### Searching over pressure for a target maximum zone-centre phonon frequency without LO shift in Ca2SbPO6 (Fm-3m)

Using PBE in CP2K 2026.2, I searched for the pressure that brings the maximum zone-centre phonon frequency without LO shift of Ca2SbPO6 (Fm-3m) to 812.88 cm⁻¹, within 5.00 cm⁻¹. The available settings are 0, 4, 8 and 12 GPa. No runs are possible between or beyond these values.

At 0 GPa, the first run gave 766.68 cm⁻¹.

My first run used a setting at one end of the available range, and its value was already too low. That left only the settings on one side, so I ran 8 GPa next, which gave 823.31 cm⁻¹.

The target is enclosed by the results at 0 GPa and 8 GPa, so the next run was at 4 GPa. That gave 796.04 cm⁻¹.

No setting met the tolerance. The target of 812.88 cm⁻¹ lies between the results for 4 GPa and 8 GPa, which are neighbouring settings, but neither result is close enough. The closer of the two is 8 GPa, at 823.31 cm⁻¹. A straight line between the two results reaches the target at about 6.5 GPa.